Using LDA in the unnamed plane-wave code, we calculate the band gap of Si (diamond) at several settings of the shear strain ε_xy, looking for the one that gives 0.35 eV within 0.02 eV. Runs are available at 0, +0.29, +0.57, +0.86, +1.14, +1.43, +1.71 and +2 % and at no other settings.

To begin, we try +1.43 %. The result is 0.22 eV.

Since the value is too low and one run gives no direction, we probe at +0.29 %. This gives 0.42 eV.

A linear estimate from the last two runs points to about +0.69 %. The nearest setting available is +0.57 %, and there the result is 0.39 eV.

From a linear estimate through the last two runs we get about +0.94 %, so we run at the nearest available setting, +0.86 %. It gives 0.34 eV.

This is within the tolerance of the target, so the search ends here after four runs.

The runs described so far are summarised below, in the order in which they were done.

<table>
<tr><th>strain (%)</th><th>band gap (eV)</th></tr>
<tr><td>1.43</td><td>0.22</td></tr>
<tr><td>0.29</td><td>0.42</td></tr>
<tr><td>0.57</td><td>0.39</td></tr>
<tr><td>0.86</td><td>0.34</td></tr>
</table>